## The strain along [010] under uniaxial stress at which Ta3NbC4 (Cmmm) reaches the target density

For Ta3NbC4 (Cmmm), the density is to be brought to 12.939 g/cm³, within 0.010 g/cm³, by varying the strain along [010] under uniaxial stress. Calculations with rev-vdW-DF2 in CP2K 2026.2 supply the values. Only the settings -3, -2, -1 and 0 % can be computed.

At 0 %, the starting point, the result is 12.845 g/cm³. It is established that stretching a crystal usually lowers its density. With the value so far too low, the search continues at -2 %. The result is 13.038 g/cm³. By a linear estimate from the two most recent runs, the target lies at about -1.0 %. At -1 %, the nearest available setting, the result is 12.941 g/cm³. The search ends here, after three runs. The result is within the tolerance.